Which of 9 crystals that contain silicon has a mean nearest-neighbour distance of 2.676 Å, within 0.040 Å? We calculate the mean nearest-neighbour distance with BLYP in SIESTA 5.4.2, one candidate at a time.

The table below lists the mean atomic mass of each candidate, which is already known.

| candidate | mean atomic mass (u) |
|---|---|
| NiSi (P6_3/mmc) | 43.39 |
| ZrHfSi2S2 (Imma) | 65.00 |
| ZrSiO4 (Cmmm) | 30.55 |
| ZrSiS (P4/nmm) | 50.46 |
| SiO2 (Fddd) | 20.03 |
| Si2SnO6 (C222) | 30.10 |
| NiSi (CsCl type) | 43.39 |
| SrHfSi3O9 (P-6c2) | 35.31 |
| Si3N4 (P6_3/m) | 20.04 |

Among crystals that contain silicon, a higher mean atomic mass usually goes with a larger mean nearest-neighbour distance, according to earlier results. This helps us decide which candidate to try next. Our first calculation is for SrHfSi3O9, with a result of 1.756 Å. Too low. The next candidate should have a higher mean atomic mass, so we pick ZrHfSi2S2, with 65.00 u, and get 2.655 Å. So this crystal is the one we were searching for, and we can stop here.